At which biaxial strain in the (0001) plane does GaS (P6_3/mmc) attain a density of 3.754 g/cm³, within 0.010 g/cm³? The question was addressed by a series of PBE+D3(BJ) calculations in the unnamed plane-wave code. The runs are restricted to the settings -1.5, 0, +1.5 and +3 %.

The search was started at 0 %, where a value of 3.920 g/cm³ was obtained.
It is known that stretching a crystal usually lowers its density. Because the current value is too high, +1.5 % was chosen next, and it yielded 3.834 g/cm³.
From a straight line through the last two points, the target is expected at approximately +2.9 %, so the nearest available setting, +3 %, was used next, giving 3.755 g/cm³.
This is within the tolerance of the target, and the search was ended after three runs.